Using PBE in VASP 6.6.1, we calculate the formation energy of candidates from a set of 11 crystals of space group R3, one at a time, until one lies within 0.09 eV/atom of -2.07 eV/atom. For each candidate, the volume per atom is known from previous calculations:

| candidate | volume per atom (Å³) |
|---|---|
| Cu2MoSnSe6 | 22.95 |
| Fe4Te3S5 | 15.91 |
| GaBi3O6 | 15.22 |
| Al3FeO6 | 9.18 |
| TiGa3O6 | 10.41 |
| Sc2MnFeO6 | 10.92 |
| Li5AuCl6 | 21.87 |
| Co6PdPtSi8 | 11.77 |
| In6AsP5 | 26.94 |
| MnZnSn2O6 | 12.20 |
| NbMn2AlS6 | 18.13 |

For crystals of space group R3, earlier results suggest that the volume per atom and the formation energy rise together: a larger volume per atom mostly means a higher formation energy. The choice of candidate follows this rule.

1. The first candidate is GaBi3O6, and its formation energy comes out as -1.28 eV/atom.
2. The value is above the target, so we go to a smaller volume per atom. TiGa3O6, with 10.41 Å³, gives -2.02 eV/atom.

That matches the target within the tolerance, and the search ends with this crystal.